Using LDA in CP2K 2026.2, we search for the biaxial strain in the (100) plane that brings the in-plane stress of Sn4Se5S3 (Cm) to 1.37 GPa, accepting any result within 0.30 GPa. Only the settings -2, -1, +1 and +2 % are available for runs.

At -1 %, the starting point, the result is -1.36 GPa. Our current value was too low. Physics helps here: more stretching needs more tensile stress. That fixes the side of the next setting, +2 %, and the run there gave 2.26 GPa.

Drawing a straight line through the last two results puts the target at roughly +1.3 %. The next run was therefore at +1 %, the nearest available setting, and gives 1.20 GPa. That result falls inside the tolerance, and the search ends after three runs.